CuAuPd2Sn2 (P-3m1): choosing the pressure to reach a target change in volume per atom

We want to find the pressure at which CuAuPd2Sn2 (P-3m1) has a change in volume per atom of -7.03 %, give or take 0.20 %. The runs use PBE in the unnamed code. The choice is limited to 2.5, 5, 7.5 and 10 GPa. Runs at other settings are not possible.

The search begins at 7.5 GPa, with a result of -5.50 %. Too high so far. We need a second point to see the trend, and a run at 10 GPa gives -6.98 %. That is close enough to the target of -7.03 %, and the search stops after two runs.